**Searching crystals that contain calcium for a crystal with a wanted minimum direct gap**

Using Quantum ESPRESSO with PBEsol, we calculate the minimum direct gap of 10 crystals that contain calcium, one at a time, until one reaches 4.51 eV within 0.10 eV.

For each candidate, the formation energy is already known from earlier calculations:

| candidate | formation energy (eV/atom) |
|---|---|
| CaAl2C2 (P-3m1) | -0.26 |
| CaLi2GeO4 (I-42m) | -2.34 |
| RbCaBr3 (cubic perovskite) | -2.07 |
| Ca4Te3Se (Pm-3m) | -1.72 |
| Ca2SiSnP4 (I-4) | -0.58 |
| CaPbF4 (P2_1/m) | -3.15 |
| Ca2BrN (R-3m) | -1.57 |
| BaCa2As2 (Cmc2_1) | -1.15 |
| Na2CaSiO4 (I-42m) | -2.47 |
| Ca2ZnP2 (I4/mmm) | -0.84 |

For crystals that contain calcium, earlier results suggest that the minimum direct gap is mostly smaller where the formation energy is higher, and the search follows this trend. The first result, for Ca2ZnP2, is 1.07 eV. The result is below the target. Next is CaPbF4, with a lower formation energy of -3.15 eV/atom, giving 4.97 eV. The value is above the target. The next candidate should have a higher formation energy. Na2CaSiO4 has -2.47 eV/atom, and it gives 4.46 eV. That matches the target of 4.51 eV, so this is the crystal sought.